Crystals that contain bismuth: screening by effective electron mass

Goal: which of 9 crystals that contain bismuth has an effective electron mass of 0.12 mₑ, within 0.01 mₑ? Effective electron mass calculated one candidate at a time, with r2SCAN+D3(BJ) in VASP 6.6.1.

The table lists the band gap for each candidate. These values come from earlier calculations.

```
candidate	band gap (eV)
Bi5SbTe8S (Cm)	0.766
Bi2Sb2Te5Se (Pm)	0.527
CuBiSCl2 (Cmcm)	0.803
Cs2AgBiBr6 (Fm-3m)	1.614
Bi3SbTe2Se2S2 (Cm)	0.320
BiSbTe3 (R3m)	0.473
Na2La2BiCl5 (I4/mmm)	0.303
Bi2Se2ICl (Pmn2_1)	1.787
LaAl2BiO6 (P4_2/mcm)	3.413
```

Among crystals that contain bismuth, earlier results link a larger band gap to a larger effective electron mass in most cases. The choice follows this. Bi5SbTe8S first. Result: 0.16 mₑ. The value is too high. With a smaller band gap of 0.473 eV, BiSbTe3 is next and gives 0.12 mₑ. This is the one. We stop here.